Among 9 crystals of space group I4/mmm, one with a Young's modulus of 209.97 GPa, within 5.00 GPa, is sought. Each candidate gets its own MACE-MPA-0 calculation in MACE.

From earlier calculations, volume per atom for each candidate is as follows.

```
candidate,volume per atom (Å³)
Mn3Cd2O5,12.50
Fe12Pt2SiGe,12.40
SrCaSb,34.78
Zr2MoN3,11.68
Zn3N2,11.97
FeCo4,11.21
Pd8Mo,15.36
Al3Mo,14.55
WAs2,17.82
```

Earlier results for crystals of space group I4/mmm show that those with a larger volume per atom mostly have a lower Young's modulus. This guides the choice. Zr2MoN3 is calculated first and gives 270.80 GPa. The value lies above the target. A larger volume per atom is called for, and Pd8Mo, at 15.36 Å³, gives 176.42 GPa. Following a straight line through the last two results, a volume per atom of about 14.05 Å³ should fit. Al3Mo, with 14.55 Å³, is the nearest remaining and gives 208.15 GPa. Found after three runs: this crystal is within the tolerance of the target value.